Goal: find the strain along [100] under uniaxial stress at which BaSrGa8 (C2/m) has a transverse strain of 0.549 % (±0.050 %). All runs used PET-MAD-S 1.6 in UPET. Runs are only available at -2, -1, +1 and +2 %.

I started at +2 % and got -0.498 %. So far the result is too low. Because a crystal that is stretched in one direction usually shrinks across it, the setting moves to +1 %, which gives -0.247 %. A linear estimate from the last two runs points to about -2.2 %, so I ran the nearest setting, -2 %: 0.544 %. That meets the target of 0.549 % within the tolerance, so no further runs are needed.